The question is which pressure brings the minimum direct gap of AlBN2 (Pmmn) to 5.725 eV, within 0.010 eV. Runs with PBE0@PBE in GPAW 26.7.0 are used to find it. Each crystal structure had first been relaxed using rev-vdW-DF2. The calculations are available only at the following settings: 0, 2, 4 and 6 GPa.

The first run, at 0 GPa, gives 5.694 eV. The first run was made at an extreme setting. Its result was too low. This left only the settings on one side as candidates. The next choice was 2 GPa, which gave 5.763 eV. The target of 5.725 eV lies between the results for 0 GPa and 2 GPa. These two settings are neighbours among those available. Neither result lies within the tolerance. The closer of the two is 0 GPa, with 5.694 eV. A straight line between the two results reaches the target at about 0.9 GPa.